## Finding a crystal with a wanted substitution energy among point defects in crystals that contain hafnium

Using PBEsol in GPAW, we calculate the substitution energy of 10 point defects in crystals that contain hafnium one at a time until we find one at -0.461 eV, within 0.100 eV. Earlier calculations already give the distance to the site's neighbours for every candidate. These values are collected here.

| candidate | crystal structure | defect | mean distance to neighbours (Å) |
|---|---|---|---|
| HfSnO4 | Cmmm | F-doped, cell of 24 atoms | 2.25 |
| Zr3HfO8 | Pmm2 | Nb-doped, cell of 24 atoms | 2.00 |
| HfSiC2 | R3m | Al-doped, cell of 48 atoms | 2.07 |
| HfTi3Be4Si4 | P2/m | Ta-doped, cell of 24 atoms | 2.68 |
| HfTi3Si8 | C222 | Ge-doped, cell of 24 atoms | 2.71 |
| Zr3Hf | P6_3/mmc | Ta-doped, cell of 24 atoms | 3.11 |
| HfAl2 | P6_3/mmc | Zr-doped, cell of 36 atoms | 3.11 |
| Hf3Ge2 | P4/mbm | As-doped, cell of 30 atoms | 2.77 |
| HfMo2 | cubic Laves | Zr-doped, cell of 24 atoms | 3.15 |
| HfTiO4 | I-4m2 | Pd-doped, cell of 30 atoms | 2.01 |

A useful guide comes from earlier results for point defects in crystals that contain hafnium: where the distance to the site's neighbours is larger, the substitution energy is mostly lower. Our first calculation was for Ge-doped HfTi3Si8. Its substitution energy is 0.277 eV. The result is above the target, which points to a crystal with a larger distance to the site's neighbours. Next is As-doped Hf3Ge2 (2.77 Å), giving -0.499 eV. This crystal meets the target within the tolerance, so no further candidates were needed after two runs.